Question: which strain along [11-20] under uniaxial stress gives TiSn2Se4S2 (P3m1) a transverse strain of -0.79 %, to within 0.07 %? Runs with CP2K 2026.2 at the LDA level settle it. No setting other than -2, -1, +1 and +2 % can be run.

At -1 %, the starting value is 0.30 %.

The current value is too high. A crystal that is stretched in one direction usually shrinks across it, so +1 % is the next choice, and it gives -0.31 %.

A linear estimate from the last two runs puts the target at about +2.6 %, so we run the closest setting, +2 %, and get -0.74 %.

The target, -0.79 %, is met within tolerance, and the search ends.